Calculations with LDA in VASP are made one candidate at a time, to find which of 12 crystals that contain germanium has a minimum direct gap of 2.186 eV, within 0.100 eV. Structural relaxation was done beforehand, with PBEsol. The table below lists the mean atomic mass of each candidate, known beforehand.

| candidate | structure | mean atomic mass (u) |
|---|---|---|
| GeSe2 | I-42d | 76.9 |
| Cs2GeSnBr6 | P4/m | 93.7 |
| Si3GeSn | Cm | 55.1 |
| SiGe3 | R-3m | 61.5 |
| SiGe3 | Cm | 61.5 |
| ZnSi2GeO7 | C2 | 27.8 |
| SiGe5N8 | Cc | 35.9 |
| ZrHfGe2O6 | Pmm2 | 51.1 |
| Si3Ge | Cm | 39.2 |
| ZrSiGe2O6 | Pmm2 | 36.1 |
| Ti2Pt2SiGe | R3m | 97.8 |
| Si11Ge3 | R3m | 37.6 |

Among crystals that contain germanium, a higher mean atomic mass has mostly gone together with a smaller minimum direct gap in earlier results, and that pattern guides the search.

The search starts with Si3Ge, which gives 0.560 eV. To bring the value up, a crystal with a lower mean atomic mass is chosen: ZnSi2GeO7, at 27.8 u. It gives 3.617 eV. A straight line through the last two results puts the target at a mean atomic mass of about 33.1 u. Of the candidates left, SiGe5N8 comes nearest (35.9 u), and it gives 2.792 eV. Joining the last two results with a straight line points to a mean atomic mass of roughly 41.8 u. That makes Si11Ge3, with 37.6 u, the next choice. It returns 0.936 eV. Below the target, then. Next in line is ZrSiGe2O6, chosen for its lower mean atomic mass of 36.1 u, and it gives 2.253 eV. This crystal fits, and the search ends here.